Calculations at the Stillinger-Weber level with LAMMPS were used to find the pressure for which the volume per atom of ZnS (wurtzite) equals 18.91 Å³ to within 0.07 Å³. No runs are possible at settings other than 0, 2.5, 5 and 10 GPa.

The search was started at 0 GPa, where 19.75 Å³ was found. The value obtained so far was too high. Since pressure lowers the volume per atom, the search moved to 5 GPa, which gave 18.88 Å³.

Agreement within the tolerance was thereby reached after two runs, and the search was ended. Exactly 18.91 Å³ would be reached at approximately 4.83 GPa, as estimated by interpolation between the runs.